The question addressed here is what pressure gives BaTiO3 (cubic perovskite) a density of 6.537 g/cm³, within 0.030 g/cm³. It is answered by a sequence of rigid-ion Morse calculations in LAMMPS. Calculations are available only at the following settings: 0, 4, 8, 12 and 16 GPa.

A first calculation at 0 GPa returns 6.039 g/cm³.

So far the result is too low. It is known that pressure raises the density. The search therefore moves to 4 GPa, which yields 6.181 g/cm³.

The direction of the last step was correct, but its size was too small. Continuing in the same direction, the run at 8 GPa gives 6.312 g/cm³.

From the last two runs, a linear estimate puts the target at about 14.9 GPa. Of the settings available, 16 GPa lies closest, and there the result is 6.550 g/cm³.

The result is within the tolerance, so no further run is needed. In total, four runs were made.